Among 9 crystals of space group R3, a crystal with a band gap of 2.838 eV is sought, with a tolerance of 0.200 eV. Each candidate is calculated in turn, using PBEsol in CP2K. The geometries used here come from an earlier relaxation with PBE.

The table below gives the known mean atomic mass for every candidate.

| candidate | mean atomic mass (u) |
|---|---|
| LaRuBi2O6 | 75.39 |
| YSc3O6 | 31.98 |
| Li2NbOsO6 | 39.30 |
| Mg2GeSnO6 | 33.59 |
| ScFe2BiO6 | 46.16 |
| La2TiBiO6 | 63.07 |
| MgHf2ZnO6 | 54.27 |
| Ta3ZnMo3Ge | 121.09 |
| Li2NbPS6 | 33.01 |

The choice of candidates rests on earlier results for crystals of space group R3. In these, the band gap is mostly smaller where the mean atomic mass is higher.

The first calculation is for ScFe2BiO6. It yields a band gap of 1.078 eV. Since the result is too low, YSc3O6 is chosen next for its lower mean atomic mass of 31.98 u. It yields 4.248 eV. Line through the last two results: mean atomic mass ≈ 38.29 u. Nearest candidate left is Li2NbOsO6 at 39.30 u. It gives 0.000 eV. A straight line through the last two results puts the target at a mean atomic mass of about 34.41 u. Of the crystals left, Mg2GeSnO6 comes nearest (33.59 u) and gives 2.828 eV. This crystal is therefore the one that was sought.